Using revTPSS in VASP, we calculate the electron affinity of 11 films that contain magnesium one by one until a value of 3.315 eV, within 0.080 eV, is found. The crystal structures used here had been relaxed beforehand with PBE. The following table gives the band gap for each candidate. All values come from earlier calculations.

\begin{tabular}{lrrr}
\hline
candidate & crystal structure & film & band gap (eV) \\
\hline
MgCO3(110) & Pnma & 4.7 Å & 4.37 \\
MgZnO2(100) & Pmmn & 7.6 Å & 0.56 \\
MgF2(001) & rutile & 6.2 Å & 6.50 \\
MgO(001) & Pm-3n & 9.4 Å & 0.86 \\
CaMg2Bi2(11-20) & – & 10 Å, Bi at the surface & 0.77 \\
MgScGaO4(11-20) & R3m & 6.7 Å & 3.23 \\
Mg4CdS5(11-20) & R3m & 8.1 Å & 2.88 \\
MgSnN2(11-20) & P3m1 & 8.6 Å & 0.27 \\
Mg2SeS(11-20) & P3m1 & 10.4 Å & 3.31 \\
MgSnP2(110) & I-42d & 8.4 Å & 1.19 \\
CaMg2BiAs(11-20) & – & 10 Å, As at the surface & 0.82 \\
\hline
\end{tabular}

For films that contain magnesium, earlier results indicate that the electron affinity is mostly smaller where the band gap is larger. The choice of candidates follows this trend. The search opens with CaMg2BiAs(11-20), which gives 3.068 eV. The result lies below the target, and we therefore turn to a crystal with a smaller band gap: MgZnO2(100), whose band gap is 0.56 eV. It gives 4.233 eV. Since the value is too high, we choose CaMg2Bi2(11-20), which has a larger band gap of 0.77 eV. The calculation yields 3.356 eV. This is close enough to the target of 3.315 eV, so this is the crystal we set out to find.